# Screening crystals that contain oxygen by band gap: a guide for beginners

This search asks which of 9 crystals that contain oxygen reaches a band gap of 4.36 eV, with a tolerance of 0.10 eV. The calculations use PBEsol in VASP and treat the candidates one by one.

The table below lists the formation energy of all candidates, taken from calculations done earlier.

| candidate | structure | formation energy (eV/atom) |
|---|---|---|
| ZrMoO5 | Pmn2_1 | -2.557 |
| LuYBi2O6 | P3m1 | -2.438 |
| HfSi3O8 | C222 | -2.845 |
| Ca2Zn2S3O | Pmm2 | -1.439 |
| Sc2ZrO5 | Cmc2_1 | -3.607 |
| AlHgW2O8 | C2/c | -2.034 |
| Sr2CuBrO2 | R-3m | -2.154 |
| LiAgCO3 | P2_1/c | -1.350 |
| Y2Bi3SbBr2O8 | I4mm | -2.127 |

For crystals that contain oxygen, earlier results suggest that a higher formation energy usually goes together with a smaller band gap. This gives us a useful hint about which candidate to try next.

The first candidate is LiAgCO3, and the calculation gives a band gap of 1.93 eV.

This is too low, so we next try a crystal with a lower formation energy: LuYBi2O6, whose formation energy is -2.438 eV/atom. It gives 2.13 eV.

The result is too low. Following our rule, we turn to Sc2ZrO5, which has a lower formation energy of -3.607 eV/atom, and obtain 4.38 eV.

That is close enough to 4.36 eV, which makes this crystal the one we wanted. We needed three runs to find it.